This search asks which of 14 crystals that contain iridium has a mean nearest-neighbour distance of 2.736 Å to within 0.020 Å. Candidates are calculated one by one with LAK, using VASP 6.6.1.

For guidance, the table below gives the known mean atomic mass of each candidate.

| candidate | mean atomic mass (u) |
|---|---|
| IrSbSe (P2_13) | 131 |
| Ti4CoIr3Sb4 (P-43m) | 110 |
| PtIr (R-3m) | 194 |
| IrRu (WC type) | 147 |
| IrRuO4 (Cmmm) | 60 |
| NbCoIrRu (Pmmm) | 111 |
| IrRu (R-3m) | 147 |
| CuIr (R-3m) | 128 |
| IrW7 (Pm-3) | 185 |
| ScIr (CsCl type) | 119 |
| ZrIr (CsCl type) | 142 |
| NbCo2Ir (Heusler) | 101 |
| NiIrGe2 (Pmc2_1) | 99 |
| IrW (CsCl type) | 188 |

Earlier work on crystals that contain iridium shows that their mean nearest-neighbour distances mostly grow with their mean atomic masses, so the mean atomic mass of a candidate is a fair guide to its mean nearest-neighbour distance.

The first candidate is NiIrGe2, and its mean nearest-neighbour distance comes out as 2.428 Å. This is too low, so we go to a crystal with a higher mean atomic mass: IrRu (WC type), whose mean atomic mass is 147 u. It gives 2.700 Å. We need a higher value, so we choose IrW7 with its higher mean atomic mass of 185 u. It gives 2.607 Å. This goes against the rule of thumb, since IrW7 moved away from the target. The mean atomic mass is clearly not the only factor, and the search goes on. We need a higher value, so we choose PtIr with its higher mean atomic mass of 194 u. It gives 2.772 Å. A straight line through the last two results puts the target at a mean atomic mass of about 192 u. Of the crystals left, IrW comes nearest, at 188 u, and gives 2.730 Å. This crystal meets the target of 2.736 Å, so the search stops after five runs.